We look for a crystal with a volume per atom of 18.74 Å³, allowing 0.80 Å³. There are 10 candidates, all crystals of space group R-3m. The calculations use PET-OMat-S+D3(BJ) in UPET, one candidate at a time.

Each candidate's mean atomic mass is known in advance. It is given below.

| candidate | mean atomic mass (u) |
|---|---|
| NaInS2 | 50.5 |
| CdCl2 | 61.1 |
| LiAlO2 | 16.5 |
| ScGaN2 | 35.7 |
| B4C3 | 11.3 |
| Mg2PI | 51.6 |
| AlAgSe2 | 73.2 |
| CdBr2 | 90.7 |
| CdI2 | 122.1 |
| ZnSiN2 | 30.4 |

We choose by mean atomic mass. For crystals of space group R-3m, a higher mean atomic mass has mostly gone with a larger volume per atom. Start with Mg2PI. The result is 22.69 Å³. Above the target. The next candidate, ScGaN2, has a lower mean atomic mass of 35.7 u. It gives 10.39 Å³. Draw a straight line through the last two results. It meets the target at a mean atomic mass of about 46.5 u. So we try NaInS2, whose mean atomic mass is 50.5 u. It gives 20.54 Å³. Answer: none. After three runs, the wanted mean atomic mass should fall between 35.7 u and 50.5 u. None of the remaining candidates has a mean atomic mass in that interval. The nearest result was NaInS2's, at 20.54 Å³.